Selecting a crystal with a set band gap from crystals of three elements

Goal: a band gap of 2.1 eV, within 0.1 eV, among 16 crystals of three elements. One candidate per run, calculated with PW91 in GPAW.

Known mean atomic mass for all candidates:

```
candidate                  mean atomic mass (u)
KScO2 (R-3m)                                 29
KNbO3 (cubic perovskite)                     36
BaSnO3 (cubic perovskite)                    61
TaNi2Si (P4mm)                               82
AlInP2 (P-4m2)                               51
KBiS2 (R-3m)                                 78
Zn3CdSe4 (Amm2)                              78
ZnBeSe2 (P3m1)                               58
SrTiO3 (cubic perovskite)                    37
Mg2SeS (P-4m2)                               40
HgCdTe2 (P-4m2)                             142
Mg2SnP2 (P-4m2)                              46
PdPtSi (half-Heusler)                       110
ScInN2 (R-3m)                                47
AlGa2N3 (P3m1)                               35
Ga6As5N (P31m)                               67
```

Earlier results for crystals of three elements indicate that those with a higher mean atomic mass mostly have a smaller band gap, and the search uses this.

SrTiO3 comes first and gives 1.8 eV. Next, with a lower mean atomic mass: AlGa2N3 (35 u), giving 2.1 eV. This crystal is the one sought, and the search ends.